Using HSEsol in VASP, we go through 13 crystals of four elements one at a time, looking for a minimum direct gap of 3.364 eV within 0.200 eV. The crystal structures had been relaxed beforehand, using PBEsol.

The table below gives the mean atomic mass of each candidate, which is known beforehand.

| candidate | structure | mean atomic mass (u) |
|---|---|---|
| Na2TiMoO6 | R3 | 29 |
| Zr2HfTiO8 | Amm2 | 45 |
| CdSnPb3S5 | I4mm | 101 |
| Y2GaBN4 | Pm | 39 |
| TiRuBi2O6 | R-3 | 66 |
| Ge4SnTe4Se | R3m | 100 |
| CdPbTeSe | P3m1 | 132 |
| Zr2TiPb3O9 | Pm | 66 |
| Zn3Hg2Se3S2 | R3m | 90 |
| ZrHf2TiSe8 | I-42m | 94 |
| ScAlInN3 | P3m1 | 38 |
| Li6HS2I | C2 | 23 |
| Y2HfSiO7 | Cm | 45 |

Earlier results give a guide for crystals of four elements: when the mean atomic mass is higher, the minimum direct gap is mostly smaller.

1. The first candidate, TiRuBi2O6, comes out at 1.650 eV.
2. The value is too low. Going to a lower mean atomic mass, the next candidate is Y2GaBN4 at 39 u, giving 2.900 eV.
3. The last two results, joined by a straight line, suggest a mean atomic mass of about 29 u. Nearest among the rest is Na2TiMoO6 with 29 u, and it comes out at 3.322 eV.

Close enough to 3.364 eV. This crystal is the one we were after.